Aim: find among 8 crystals that contain cobalt one whose mean nearest-neighbour distance is 2.5562 Å, within 0.0090 Å. Candidates are run one by one with SevenNet-0 in SevenNet 0.13.0. Below, for each candidate, is its mean atomic mass, which is known beforehand.

```json
[
  {"candidate": "Fe2CoNi2Pt3", "structure": "Cmmm", "mean atomic mass (u)": 109.2},
  {"candidate": "MnFe2CoB2", "structure": "Cm", "mean atomic mass (u)": 41.2},
  {"candidate": "Nb2InCoS2", "structure": "Pm", "mean atomic mass (u)": 70.6},
  {"candidate": "Co2SiGe", "structure": "Pmc2_1", "mean atomic mass (u)": 54.6},
  {"candidate": "Ti2Al5CoCuIr", "structure": "Pm", "mean atomic mass (u)": 54.5},
  {"candidate": "Co3RuSi4", "structure": "R3", "mean atomic mass (u)": 48.8},
  {"candidate": "FeCoNiPt", "structure": "Pmmm", "mean atomic mass (u)": 92.1},
  {"candidate": "FeCo5", "structure": "Cm", "mean atomic mass (u)": 58.4}
]
```

Earlier results for crystals that contain cobalt show that those with a higher mean atomic mass mostly have a larger mean nearest-neighbour distance, which guides the choice here.

The calculation for FeCo5, the first candidate, gives 2.4496 Å. Below target, hence a candidate with a higher mean atomic mass: Nb2InCoS2, with 70.6 u, giving 2.3683 Å. Nb2InCoS2 went the wrong way, contrary to the rule of thumb. Clearly mean atomic mass does not settle the matter on its own, and we carry on. Since that is too low, FeCoNiPt is run next for its higher mean atomic mass (92.1 u). It gives 2.5573 Å. That matches the target of 2.5562 Å. Search closed after three runs.